Target density within crystals of the NiAs type that contain germanium: candidate search

From 10 crystals of the NiAs type that contain germanium, a crystal with a density of 9.9 g/cm³, within 0.1 g/cm³, is to be found. Candidates are calculated singly with PET-OMat-S in UPET.

The candidates are listed with their known mean atomic mass.

| candidate | mean atomic mass (u) |
|---|---|
| FeGe | 64.24 |
| RuGe | 86.85 |
| NiGe | 65.66 |
| RhGe | 87.77 |
| HfGe | 125.56 |
| CoGe | 65.78 |
| ZrGe | 81.93 |
| GeSn | 95.67 |
| PdGe | 89.53 |
| SiGe | 50.36 |

Among crystals of the NiAs type that contain germanium, a higher mean atomic mass has mostly been found together with a higher density in earlier calculations, and the search is guided accordingly. The first candidate is SiGe, with a density of 4.5 g/cm³. This is too low, so a crystal with a higher mean atomic mass is taken next: HfGe, with 125.56 u. It gives 9.9 g/cm³. The search among the crystals ends here, since this one fulfils the condition.